BaSn3 (P6_3/mmc): the share of Sn replaced by Ge needed for a target volume per atom

At which share of Sn replaced by Ge does the volume per atom of BaSn3 (P6_3/mmc) reach 24.6 Å³, within 0.3 Å³? PET-OMAD-S calculations in UPET answer this. Calculations are available only at 0, 16.7, 66.7, 83.3 and 100 %.

Run one, at 16.7 %: 29.7 Å³. Above the target, and with one run the way to go is unclear. The run at 66.7 % gives 26.7 Å³. Right direction, not far enough. The run at 100 % gives 24.6 Å³. The value falls within the tolerance, and no further runs are needed.